Runs with CHGNet 0.3.0 in the chgnet package are used to find the pressure at which SiC (P3m1) reaches a lattice parameter a of 3.071 Å. A deviation of up to 0.002 Å is accepted. The settings available for runs are 0, 2.5, 5 and 7.5 GPa, and no others.

We start at 0 GPa. The result is 3.095 Å. So far the result is too high. Since pressure usually shortens the lattice parameters, the next run uses 5 GPa. The result is 3.071 Å. The tolerance is met, so the search ends. It took two runs in total.